Finding a target volume per atom among crystals of two elements

The goal is to find, among 13 crystals of two elements, one with a volume per atom of 26.329 Å³ ± 0.800 Å³. Each candidate is calculated with PBE+D3(BJ) in VASP.

The table below lists the known mean atomic mass for every candidate.

| candidate | structure | mean atomic mass (u) |
|---|---|---|
| P2Se3 | Pnma | 59.8 |
| CaGe2 | CdI2 type | 61.8 |
| VSe2 | R3m | 69.6 |
| NbSe2 | CdI2 type | 83.6 |
| AlN | rock salt | 20.5 |
| SbI3 | R-3 | 125.6 |
| VCl3 | R-3 | 39.3 |
| SiC | wurtzite | 20.0 |
| BP | WC type | 20.9 |
| InAs | Pa-3 | 94.9 |
| PdS2 | CdI2 type | 56.8 |
| LuTe | NiAs type | 151.3 |
| Te3Cl2 | P2_1/c | 90.7 |

Earlier results for crystals of two elements show that those with a higher mean atomic mass mostly have a larger volume per atom. This guides the choice of the next candidate. For AlN, the first candidate, the calculated volume per atom is 8.200 Å³. Too low. The next candidate, InAs, has a higher mean atomic mass of 94.9 u and gives 25.903 Å³. This crystal meets the target of 26.329 Å³ within tolerance, so the search stops.